### Search for a wanted effective electron mass among crystals of four elements

Which of 11 crystals of four elements has an effective electron mass of 1.21 mₑ, within 0.04 mₑ? To answer this, the effective electron mass is calculated with PBEsol in GPAW 26.7.0 for one candidate after another.

For each candidate, the band gap has been calculated before. These values are collected in the table below.

```
candidate            band gap (eV)
Rb4PdPtC4 (P-3m1)             1.30
Li5PS4Cl2 (Amm2)              2.58
WMo2TeO12 (Cm)                0.78
ZnCdSnO4 (Pmma)               0.50
SrZnTeO (Cmcm)                0.59
Cd2SiGeO6 (P2_1/c)            1.85
Zn2Al3InO8 (R-3m)             2.74
Mg2CrMoO8 (Amm2)              2.58
YInSi2O7 (C2)                 3.66
CdBiS2Cl (Pnma)               1.89
HfSn2Pb3O9 (P4/mmm)           2.02
```

In earlier results for crystals of four elements, the band gap and the effective electron mass mostly rise together, so that a larger band gap tends to mean a larger effective electron mass. The candidates are picked with this in mind.

1. A first calculation for Rb4PdPtC4 gives an effective electron mass of 0.35 mₑ.
2. Since the value is too low, the next choice is Li5PS4Cl2, with a larger band gap of 2.58 eV. The result is 1.23 mₑ.

This is the crystal the search was looking for.